The target was a transverse speed of sound of 2.78 km/s, within 0.06 km/s, among 10 crystals of space group F-43m that contain oxygen. Each candidate was calculated separately with SevenNet-0+D3(BJ) in SevenNet.

The candidates and their known values of mean atomic mass were as follows.

```
candidate	mean atomic mass (u)
Zn4SiSnO8	38
SrTaSbO6	54
Mg4SiSnO8	27
TaPbSbO6	67
MgGa4CdO8	39
SnSiO4	35
MgZnIn4O8	48
MgZnGa4O8	35
MgZnAl4O8	23
MgSc4ZnO8	28
```

In earlier results for crystals of space group F-43m that contain oxygen, those with a higher mean atomic mass had mostly shown a lower transverse speed of sound. The candidates were selected on this basis. The first candidate was MgZnGa4O8, with a transverse speed of sound of 3.44 km/s. The value lay above the target. MgZnIn4O8, with a higher mean atomic mass of 48 u, was calculated next and gave 2.80 km/s. This was the crystal that had been looked for, and the search ended.